# Locating the share of Zn replaced by Mg at which ZnTe (zinc blende) reached the desired shear modulus

We sought the share of Zn replaced by Mg at which ZnTe (zinc blende) had a shear modulus of 13.75 GPa, within 0.60 GPa, and answered the question with PBEsol in Quantum ESPRESSO 7.5. No settings other than 0, 25, 50, 75 and 100 % could be used for the runs.

A first run was made at 100 %. It gave 11.66 GPa. A value that was too low came from the first run, which had used the outermost setting. This left settings on a single side, and the run with 50 % that came next gave 16.07 GPa. The last two runs, joined by a straight line, pointed to about 76 %. The next run was therefore made at 75 %, the nearest setting available, and gave 13.63 GPa. This lay within the tolerance of the target, and the search ended there after three runs.

The complete record of runs, in the order in which they were made, is given in the following table.

```
share replaced (%)  shear modulus (GPa)
100                               11.66
50                                16.07
75                                13.63
```